Runs with PBEsol in VASP search for the share of Bi replaced by Sc that brings the density of Bi2SO2 (I4/mmm) to 7.42 g/cm³, within 0.30 g/cm³. Runs are possible only at 0, 25, 50, 75 and 100 %.

Starting at 100 % yields 3.72 g/cm³. Run one took an extreme setting and fell short. Settings on one side are all that is left. Trying 50 % gives 6.70 g/cm³. Going the same way, the search continues at 25 %. Result: 8.02 g/cm³. Between 25 % and 50 %, two neighbouring settings, the result passes 7.42 g/cm³. Neither is close enough. 25 % is nearest, with 8.02 g/cm³. By a straight line, the target would be reached at about 36 %.